**Determination of the pressure required for a target density in MgGa2SiO6 (P-6m2)**

The density of MgGa2SiO6 (P-6m2) was calculated with SIESTA 5.4.2 at the PBE level for several values of the pressure, until a value of 4.618 g/cm³ was reached within 0.010 g/cm³. Only the settings 0, 1.5, 3 and 4.5 GPa could be sampled in the calculations.

The search was started at 0 GPa, where 4.541 g/cm³ was found. The value obtained so far was too low. Since pressure raises the density, the search moved to 3 GPa, which gave 4.642 g/cm³. The target lies between the results at 0 GPa and 3 GPa, so 1.5 GPa was chosen next. It gave 4.593 g/cm³. No setting was found that meets the tolerance. The results for 1.5 GPa and 3 GPa, two neighbouring settings, lie on either side of 4.618 g/cm³. With 4.642 g/cm³, 3 GPa comes closest. Interpolating linearly between the two results gives an estimate of about 2.3 GPa.